Search over pressure for CsRbPtCl6 (F-43m). Goal: mean nearest-neighbour distance = 2.556 Å within 0.004 Å. Runs: PBE, Quantum ESPRESSO. Runs are available only at 0, 1.5, 3, 4.5 and 6 GPa.

Start at 0 GPa. Result: 2.648 Å.

Value so far is too high. Since pressure usually brings the atoms closer together, the next setting is 1.5 GPa, which gives 2.613 Å.

Estimate by straight line: 3.9 GPa. Next run at 4.5 GPa: 2.573 Å.

A line through the last two results gives about 5.8 GPa. Nearest setting is 6 GPa, result 2.559 Å.

This is within the tolerance around the target of 2.556 Å, so the search ends here after four runs.